The question was at which biaxial strain in the (010) plane the density of GaIn3N4 (Pm) comes to 6.87 g/cm³, within 0.01 g/cm³. We answered it with PBEsol calculations in VASP. Only the settings -1, 0, +1 and +2 % can be computed.

The starting point was 0 %, which gave 6.79 g/cm³.

So far the result is too low. It is known that stretching a crystal usually lowers its density. The search therefore moves to -1 %. There the value is 6.87 g/cm³.

This meets the tolerance. In total, the search required two runs.